A crystal with the wanted electron affinity among films with (001) faces

The question is which of 9 films with (001) faces has an electron affinity of 2.40 eV, within 0.09 eV. I calculate the electron affinity with HSE06@PBE in GPAW, one candidate at a time. Before these calculations, PBE serves to relax the crystal structures. Here is the band gap for each candidate, as known from earlier calculations.

```
candidate,crystal structure,film,band gap (eV)
NaBr(001),rock salt,9.1 Å,5.307
SrO(001),rock salt,15.6 Å,3.818
HfSiO4(001),P2_1/c,5.0 Å,5.045
KSbS2(001),C2/c,5.9 Å,2.214
RbF(001),rock salt,8.6 Å,6.742
CsBSe3(001),P2_1/c,6.1 Å,2.533
ZrGeSO3(001),–,"11 Å, S at the surface",2.353
PbSeO3(001),P2_1/m,19.2 Å,4.183
NaSb(001),P2_1/c,5.6 Å,1.666
```

I let earlier results for films with (001) faces guide the choice. In those, the electron affinity is mostly smaller where the band gap is larger.

ZrGeSO3(001) goes first, at 4.36 eV.

Too high, so I move to a larger band gap. NaBr(001) has 5.307 eV and comes out at 1.95 eV.

From the last two results, a straight line gives about 4.755 eV for the band gap. I take HfSiO4(001) (5.045 eV), the nearest candidate left, and get 2.35 eV.

This lies within the tolerance, so the search ends with this crystal after three runs.